Among 13 crystals that contain phosphorus, one is sought whose density equals 6.8 g/cm³ within 0.2 g/cm³. The candidates are calculated one after the other with MACE-MPA-0 in MACE 0.3.16. The table below lists the mean atomic mass of each candidate, which is already known.

| candidate | structure | mean atomic mass (u) |
|---|---|---|
| Ga7As3P4 | R3m | 60 |
| Al4GaAs3P2 | Imm2 | 46 |
| VMnP | P4/nmm | 46 |
| Hg3Sb2P4 | P-43m | 108 |
| Ag5PS4ICl | Pm | 72 |
| AlGaB2P4 | P-42m | 30 |
| AlBP2 | P3m1 | 25 |
| Al5GaP6 | P31m | 33 |
| Ni3P | I-4 | 52 |
| Ba2TlPCl2 | P-6m2 | 97 |
| Al2GaB3P6 | P3m1 | 28 |
| In3BiAsP | Imm2 | 110 |
| AlIn3SbP3 | Pmm2 | 73 |

Since earlier results for crystals that contain phosphorus show that a higher mean atomic mass mostly accompanies a higher density, this relation serves as a guide in choosing among the candidates.

The search begins with AlGaB2P4. Its density is calculated to be 3.2 g/cm³. To raise the result, the search moves to a higher mean atomic mass: Hg3Sb2P4, with 108 u, gives 6.7 g/cm³. This crystal therefore satisfies the condition, and the search ends after two runs.